The aim is to find, among 12 crystals that contain barium, one with a formation energy of −2.8537 eV/atom to within 0.1000 eV/atom. Each candidate was calculated in turn with MACE-MPA-0 in MACE. For each candidate, the volume per atom from earlier calculations is as follows:

```
candidate      structure  volume per atom (Å³)
Ba4Se3O            Pm-3m                34.121
BaCaC2O6            R-3m                14.668
BaCaHf2O6           P4mm                14.527
Ba3Ca2Bi3          P-4m2                41.847
BaSrHf2O6          Fm-3m                14.537
BaZrHfSnO6           I-4                14.621
BaSrCaMgSn2O8       P3m1                15.567
BaCaNb2O6           Imm2                13.538
BaCu            P6_3/mmc                37.028
Ba4ZrHfTi2O12     I4/mmm                14.162
BaZrS3              P3m1                25.768
BaSrCrBiSe6        F-43m                29.322
```

Earlier results for crystals that contain barium suggest that the formation energy is mostly higher where the volume per atom is larger, and the search uses this as a guide. The first candidate is BaCu, with a formation energy of −0.0651 eV/atom. Above the target, hence a smaller volume per atom: BaCaNb2O6, with 13.538 Å³, gives −2.8673 eV/atom. This crystal matches the target of −2.8537 eV/atom, and the search stops.